Which of 10 crystals of space group P4/mmm has a mean nearest-neighbour distance of 2.10 Å, within 0.04 Å? I calculated the mean nearest-neighbour distance for one candidate at a time, using GFN1-xTB in tblite. Each candidate's mean atomic mass is known beforehand and listed here.

```
candidate   mean atomic mass (u)
ZrTi3N4                     36.4
Pb2TeSe                    155.2
Ti4CN3                      30.7
TiVCN                       31.2
Ti2CN                       30.4
ZnPb3Te3Se                 143.6
Cu4BrCl3                    55.1
Ag2BrCl                     82.8
ScAl2GaP4                   36.6
B2PN                        16.7
```

For crystals of space group P4/mmm, earlier results show a larger mean nearest-neighbour distance mostly in those with a higher mean atomic mass. The search follows this.

1. First candidate: ZnPb3Te3Se, giving 3.00 Å.
2. That is too high, so the next candidate has a lower mean atomic mass: ScAl2GaP4, at 36.6 u. It gives 2.48 Å.
3. The value is too high, so a lower mean atomic mass is needed. B2PN, at 16.7 u, gives 1.98 Å.
4. A linear estimate through the last two results puts the mean atomic mass at about 21.5 u. The nearest remaining crystal, Ti2CN at 30.4 u, gives 2.12 Å.

This is the crystal in question. The search is finished after four runs.